The aim is to find, among 12 crystals of space group P4/mbm, a crystal with a volume per atom of 17.112 Å³, accepted within 1.000 Å³. Each candidate is calculated separately with PBE, using Quantum ESPRESSO 7.5.

For all candidates, the mean atomic mass is available before the search begins. The values are as follows.

```json
[
  {"candidate": "La2InCu2", "mean atomic mass (u)": 103.9},
  {"candidate": "Sr2Pb3", "mean atomic mass (u)": 159.4},
  {"candidate": "KCaI3", "mean atomic mass (u)": 92.0},
  {"candidate": "Cs3TiF7", "mean atomic mass (u)": 52.7},
  {"candidate": "CsGeI3", "mean atomic mass (u)": 117.2},
  {"candidate": "SrHfO3", "mean atomic mass (u)": 62.8},
  {"candidate": "La2InNi2", "mean atomic mass (u)": 102.0},
  {"candidate": "K3TiF7", "mean atomic mass (u)": 27.1},
  {"candidate": "RbTlF4", "mean atomic mass (u)": 61.0},
  {"candidate": "Ba4In2Te2S5", "mean atomic mass (u)": 91.9},
  {"candidate": "Cs3CuF5", "mean atomic mass (u)": 61.9},
  {"candidate": "KBaI3", "mean atomic mass (u)": 111.4}
]
```

In earlier results for crystals of space group P4/mbm, the volume per atom mostly rises with the mean atomic mass, so that a higher mean atomic mass goes with a larger volume per atom. The candidates are chosen accordingly.

The first calculation is for CsGeI3. Its volume per atom comes out as 43.247 Å³. The last result exceeds the target, so Cs3TiF7 is calculated next, with a lower mean atomic mass of 52.7 u. It gives 21.623 Å³. By a straight line through the two latest results, the target lies near a mean atomic mass of 39.2 u. So next is K3TiF7, at 27.1 u: 16.981 Å³. With this result inside the tolerance, the crystal is identified, and the workflow stops after three runs.